## Finding the thickness of a film with (100) faces that gives GeO2 (rutile) a chosen electron affinity

At which thickness of a film with (100) faces does the electron affinity of GeO2 (rutile) reach 5.73 eV, within 0.01 eV? This section answers the question with HSE06@PBE calculations in GPAW. The crystal structures were relaxed beforehand with LDA, a different method from the one used for these calculations. Calculations are available at 4.4, 6.6, 8.8 and 11 Å and at no other settings.

The first run, at 11 Å, gives 5.78 eV.
The first run used a setting at one end of the range, and its value came out too high. Only settings on one side remain, so the next run uses 6.6 Å. It gives 5.65 eV.
The target is bracketed by the runs at 6.6 Å and 11 Å. A run at 8.8 Å, in between, gives 5.73 eV.
That is close enough to 5.73 eV, and no further runs are needed.